Here the target is a minimum direct gap of 0.510 eV for SiGe (Pnma), within 0.010 eV, and the quantity we vary is the thickness of a hydrogen-capped film with (100) faces. Calculations are done with PBE in GPAW. Keep in mind that calculations are available only at 9.8, 13.1, 16.3 and 19.6 Å, so the answer has to be one of these settings.

A first run at 9.8 Å gives 0.640 eV. Result of the first run, at an extreme setting: too high. Settings on one side are therefore excluded, and 16.3 Å is run next. It gives 0.433 eV. With the target bracketed by 9.8 Å and 16.3 Å, we choose 13.1 Å between them and get 0.504 eV. This is within the tolerance, so the search stops here.